Matching a required minimum direct gap within a set of crystals that contain aluminium

The search covers 13 crystals that contain aluminium and stops at one whose minimum direct gap is 3.34 eV, within 0.10 eV. Calculations use WC in Quantum ESPRESSO 7.5, one candidate per run. These calculations start from structures relaxed with another method, PBEsol.

Already known for every candidate is the mean atomic mass, listed here:

```
candidate          structure  mean atomic mass (u)
Al4Ga2As5P                Cm                  54.4
Y2AlInN4                P3m1                  47.0
ScAlN2                  P3m1                  25.0
NaMg2AlSe4             I-42m                  51.8
AlInAs2                  R3m                  72.9
ScAlO3                  P3m1                  24.0
La2AlBiO6               I4/m                  61.0
AlInO3                   R3c                  38.0
Mg2AlAgSe4             I-42m                  62.4
LuYAl2O6              P4/mmm                  41.4
Al3InO6                   R3                  29.2
LaAlO3      cubic perovskite                  42.8
AlGa2As2P              I-4m2                  57.9
```

The choice of candidate follows a trend from earlier results for crystals that contain aluminium: where the mean atomic mass is higher, the minimum direct gap is mostly smaller. Calculation of Y2AlInN4 comes first and gives 1.14 eV. The result is too low, so the next candidate has a lower mean atomic mass: ScAlO3, with 24.0 u. It gives 3.49 eV. The linear estimate from the last two results is a mean atomic mass of about 25.5 u. The closest remaining candidate is ScAlN2, with 25.0 u. It gives 3.23 eV. Result of the search: no match. Over three runs, the computed values together with the search rule have placed the expected mean atomic mass between 24.0 u and 25.0 u, and no untried candidate is in that range. The closest value obtained is 3.23 eV for ScAlN2.